The question is which of 13 crystals that contain strontium has a mean nearest-neighbour distance of 2.9005 Å, within 0.0300 Å. The mean nearest-neighbour distance is calculated with r2SCAN+D3(BJ) in VASP, one candidate at a time.

For every candidate, the mean atomic mass is known in advance:

<table>
<tr><th>candidate</th><th>mean atomic mass (u)</th></tr>
<tr><td>Sr4Se3S (Pm-3m)</td><td>77</td></tr>
<tr><td>SrCaBr4 (P4/nmm)</td><td>75</td></tr>
<tr><td>Sr2Si (antifluorite)</td><td>68</td></tr>
<tr><td>SrPbCl4 (P4/nmm)</td><td>73</td></tr>
<tr><td>SrSnO3 (I4/mcm)</td><td>51</td></tr>
<tr><td>SrSnO2 (P4mm)</td><td>60</td></tr>
<tr><td>SrIn4 (I4/mmm)</td><td>109</td></tr>
<tr><td>K2SrH2Br2 (P4/mmm)</td><td>47</td></tr>
<tr><td>SrSnBr4 (P4/nmm)</td><td>88</td></tr>
<tr><td>SrMg2Bi2 (P-3m1)</td><td>111</td></tr>
<tr><td>Sr2N (R-3m)</td><td>63</td></tr>
<tr><td>BaSrTl4O4 (P2/m)</td><td>111</td></tr>
<tr><td>SrBiAsS6 (P312)</td><td>63</td></tr>
</table>

Earlier results for crystals that contain strontium point to a rule that holds for most of them: a higher mean atomic mass goes with a larger mean nearest-neighbour distance. The candidates were picked on that basis.

1. First candidate: SrPbCl4, giving 2.8227 Å.
2. Too low. I moved to a higher mean atomic mass with Sr4Se3S (77 u), which gives 3.0932 Å.
3. The linear estimate from the last two results is a mean atomic mass of about 74 u. The closest remaining candidate is SrCaBr4, at 75 u, giving 2.9037 Å.

This crystal is the one being sought, so the search ends after three runs.